## Finding the biaxial strain in the (001) plane that gives NbBiBr8 (C2/m) its wanted minimum direct gap

Calculations with PBE+D3(BJ) in GPAW tell us at which biaxial strain in the (001) plane the minimum direct gap of NbBiBr8 (C2/m) equals 0.36 eV within 0.01 eV. The available runs use -1.5, -0.75, 0, +0.75 and +1.5 %, and nothing lies in between.

A first run at +0.75 % returns 0.38 eV.

This is too high, and a single run does not show which way to go. A second run at +1.5 % gives 0.36 eV. With this value inside the tolerance, no further run is needed.